Using MACE at the MACE-MPA-0 level, we searched for the biaxial strain in the (001) plane giving CoSi2 (fluorite) a mean nearest-neighbour distance of 2.3332 Å, within 0.0006 Å. Only -0.8, 0, +0.8 and +1.6 % can be used as settings for the runs.

At 0 % the result is 2.3290 Å. So far the result is too low, and stretching a crystal usually moves its atoms apart. That points to +1.6 %, which gives 2.3378 Å.

From the last two runs, a linear estimate gives roughly +0.76 %. The run at +0.8 %, the closest available, yields 2.3329 Å. That falls within the tolerance, which ends the search after three runs.